## Crystals of four elements: screening for a given Debye temperature

Among 11 crystals of four elements, I wanted one with a Debye temperature of 529.4 K, to within 10.0 K. The Debye temperature was calculated with PET-OMat-S in UPET for one candidate at a time. Earlier calculations already give the mean nearest-neighbour distance for all candidates. Here they are:

| candidate | mean nearest-neighbour distance (Å) |
|---|---|
| TiNiW2Ge8 (Pm) | 2.581 |
| NbNiRuSi2 (I-4m2) | 2.425 |
| NaLaSn2S6 (P4/mmm) | 2.718 |
| GaIn2As2P (P3m1) | 2.528 |
| Zr2Hf3CN4 (R3m) | 2.275 |
| Al2GaInSb4 (I-42m) | 2.716 |
| TiTaCrN3 (P3m1) | 2.112 |
| B3BiSbAs (P3m1) | 2.195 |
| MgHfTlAg (F-43m) | 3.007 |
| MnCr2Ni2Pt3 (Cmmm) | 2.640 |
| Ga5SbAs2P2 (I-4m2) | 2.470 |

The choice follows a trend seen earlier among crystals of four elements, where a larger mean nearest-neighbour distance mostly goes with a lower Debye temperature.

First candidate: MnCr2Ni2Pt3, with 370.6 K.

Below the target, so I went to a smaller mean nearest-neighbour distance. Zr2Hf3CN4 (2.275 Å) gives 526.4 K.

Done: Zr2Hf3CN4 gives 526.4 K, which is within tolerance, after two runs in total.